### Finding the biaxial strain in the (0001) plane at which TiTa7Al2C6 (P3m1) reaches a target mean nearest-neighbour distance

For TiTa7Al2C6 (P3m1), the aim is to find the biaxial strain in the (0001) plane at which the mean nearest-neighbour distance comes to 2.2489 Å, within 0.0005 Å, using PET-OMAD-S calculations in UPET. Within this work, runs are possible at -1.5, -1, -0.5 and 0 % and at no other settings.

At 0 %, the first run yields 2.2556 Å. It is known that stretching a crystal usually moves its atoms apart. With the present value too high, the next run therefore uses -0.5 %, which yields 2.2523 Å.

The last two runs, joined by a straight line, place the target at about -1.02 %. At -1 %, the nearest setting to that, the result is 2.2492 Å. Since this result is close enough to the target of 2.2489 Å, the search ends.